**Finding a crystal with a given band gap among crystals of space group I-4m2**

Using VASP 6.6.1 with HSE06, we calculate the band gap of 13 crystals of space group I-4m2 one at a time, until one reaches 1.59 eV within 0.10 eV. Prior to these calculations, each structure was relaxed using r2SCAN. Below, every candidate appears with its known mean atomic mass.

| candidate | mean atomic mass (u) |
|---|---|
| Al3SbAs2 | 58.76 |
| GaIn2SbAs2 | 95.16 |
| YTaSiGeO8 | 41.55 |
| Mg3Hg2Se5 | 86.90 |
| Hf2TiSiO8 | 46.74 |
| AlGa4P5 | 46.07 |
| Sc3Si2N3O4 | 24.75 |
| LuNbSiGeO8 | 41.38 |
| MgZn4O5 | 36.58 |
| HfSnS4 | 70.91 |
| Ga2CuPS2 | 49.68 |
| Al3Ga2As5 | 59.50 |
| Zn5TeS4 | 58.27 |

For crystals of space group I-4m2, earlier results mostly pair a higher mean atomic mass with a smaller band gap. Candidates are picked with this in mind. A first run on LuNbSiGeO8 yields 4.50 eV. Too high. Moving to a higher mean atomic mass, we try Mg3Hg2Se5 (86.90 u) and get 1.44 eV. With the result too low, we turn to HfSnS4, which has a lower mean atomic mass (70.91 u). Result: 1.65 eV. Here the search ends, since this is the crystal that was looked for.